We want the band gap of GeSe (single layer) at 1.14 eV, within 0.01 eV. Calculations with PBE in GPAW 26.7.0 tell us which share of Se replaced by Te achieves this. Runs are available at 0, 25, 50, 75 and 100 % and at no other setting, so the answer must be one of these.

A first calculation at 50 % gives 0.97 eV. The result is below the target. To find the direction, we run at 0 % as well, and obtain 1.14 eV. We are now within the tolerance, so no further run is needed. The search takes two runs in total.